## Band gap target across crystals of space group Imm2

This search looks for a crystal among 13 crystals of space group Imm2 whose band gap comes to 1.24 eV, to within 0.20 eV. Each is calculated in turn with HSE06@PBE in GPAW 26.7.0. Geometry came from a prior r2SCAN relaxation.

Known mean atomic mass for each candidate:

| candidate | mean atomic mass (u) |
|---|---|
| ZnCd2Te2Se | 104.06 |
| MgZn2O3 | 33.84 |
| Na2Bi2S3O | 72.01 |
| GaIn2SbP2 | 80.51 |
| HfWSi2O8 | 45.54 |
| NaLaHf2O6 | 61.49 |
| Si3Ge3N8 | 29.59 |
| Hg2PbTe2Se | 157.09 |
| AlGa2As3 | 65.20 |
| MgZnCd2Se4 | 78.80 |
| SiGeSn2O8 | 38.84 |
| Mg3Te2Se | 67.85 |
| Si3Ge2O10 | 25.97 |

Among crystals of space group Imm2, earlier results link a higher mean atomic mass to a smaller band gap in most cases. The search uses this to pick the next candidate.

Starting with Si3Ge2O10, the band gap comes out as 6.60 eV.

This is too high, so a crystal with a higher mean atomic mass comes next: Hg2PbTe2Se, whose mean atomic mass is 157.09 u. It gives 0.88 eV.

Result too low. Next candidate ZnCd2Te2Se, mean atomic mass 104.06 u, lower than before. Result 1.29 eV.

This crystal is the one the search was looking for.